## Setting the density of YTaW4 (F-43m) by variation of share of W replaced by Mo

A search was made for the share of W replaced by Mo that brought the density of YTaW4 (F-43m) to 11.153 g/cm³, within 0.200 g/cm³, using calculations with MACE-MPA-0 in MACE 0.3.16. Runs were possible only at the following settings: 0, 25, 50, 75 and 100 %.

The initial setting was 100 %, for which 9.900 g/cm³ was obtained.

Because the opening run sat at an extreme of the range and its result fell short of the target, the search continued from the one side left open. Setting 75 % was tried next and yielded 11.173 g/cm³. As this was within the tolerance, the search stopped at that point.